Among 13 crystals of space group C2/m, one was sought whose Grüneisen parameter came to 1.37, to within 0.02. The candidates were calculated one by one with PET-OMAD-S, using UPET. The Debye temperature of each candidate was known from earlier calculations and is listed in the following table.

```
candidate   elastic Debye temperature (K)
Ca6As2PI3                           245.5
In2Si2O7                            510.2
In2Cu3RhO6                          338.5
NbP2                                532.3
WAs2                                350.1
SrCaCd4P4                           301.5
Mg3As2                              318.3
TaSb2                               306.8
NbAs2                               396.9
BaSrMg4Sb4                          247.5
NaLi2Co3O6                          701.5
NbSb2                               327.6
K3LaY2Te6                           180.6
```

Earlier results for crystals of space group C2/m had shown that those with a higher Debye temperature mostly had a smaller Grüneisen parameter, and this guided the choice.

A first calculation, for TaSb2, gave a Grüneisen parameter of 1.40. The value lay above the target. The next candidate therefore had a higher Debye temperature: Mg3As2, with 318.3 K, which gave 1.56. With Mg3As2, the search moved away from the target, contrary to the rule of thumb. The Debye temperature clearly did not account for everything, and the search continued. Since the result was too high, the search moved to NbAs2, a crystal with a higher Debye temperature of 396.9 K. Its value was 1.37. With this, the crystal in question had been found, and the search concluded.